The question is which of 11 crystals that contain tungsten has a density of states near the Fermi level of 0.33 states/eV per atom, within 0.01 states/eV per atom. The density of states near the Fermi level is calculated with r2SCAN in VASP, one candidate at a time.

The following values of the volume per atom were calculated earlier. There is one per candidate.

```
candidate,structure,volume per atom (Å³)
TiTa2WSi4,Pmm2,15.30
W2MoC3,P-6m2,10.44
Ru3WSi2,P4/mmm,13.13
W2Si3Ge,Cm,13.83
ZrWMo2N4,P2/m,10.55
WMo3,R-3m,15.77
HfVW2Si4,Pmm2,15.09
NbWC,P3m1,13.23
Nb3WC2,Cm,13.63
NbW3,Fm-3m,16.23
WAs2,I4/mcm,16.80
```

Earlier results for crystals that contain tungsten show a trend. Those with a larger volume per atom mostly have a higher density of states near the Fermi level. This trend guides the choice of candidates.

The first crystal tried is W2MoC3, with a density of states near the Fermi level of 0.16 states/eV per atom.

The result is below the target. The next candidate should have a larger volume per atom. That is Ru3WSi2, at 13.13 Å³, which gives 0.33 states/eV per atom.

This crystal is the one that was searched for.